The search covers 11 crystals of space group I-4, of which one with an effective electron mass of 0.633 mₑ, to within 0.060 mₑ, is required. Each candidate is calculated individually with PBEsol in GPAW 26.7.0.

The band gap of each candidate is known from earlier calculations and is listed below.

```json
[
  {"candidate": "LiZnPSe4", "band gap (eV)": 1.56},
  {"candidate": "YV2BiO8", "band gap (eV)": 2.32},
  {"candidate": "LiZnPS4", "band gap (eV)": 2.55},
  {"candidate": "Zn2SiSnP4", "band gap (eV)": 1.09},
  {"candidate": "ScAsO4", "band gap (eV)": 4.53},
  {"candidate": "NaSrLiGeS4", "band gap (eV)": 2.32},
  {"candidate": "LiZnPTe4", "band gap (eV)": 0.37},
  {"candidate": "BaSrHfTiO6", "band gap (eV)": 2.54},
  {"candidate": "InAsS4", "band gap (eV)": 1.62},
  {"candidate": "GaAg2BSe4", "band gap (eV)": 0.79},
  {"candidate": "VBS4", "band gap (eV)": 0.52}
]
```

Previous results for crystals of space group I-4 indicate that the effective electron mass is mostly larger where the band gap is larger. This relation informs the selection.

1. For VBS4, the first candidate, the calculation yields 0.729 mₑ.
2. Being too high, this value points to a crystal with a smaller band gap. LiZnPTe4, with 0.37 eV, is calculated next and gives 0.668 mₑ.

Accordingly, this is the crystal that was looked for, and no further candidates need be examined.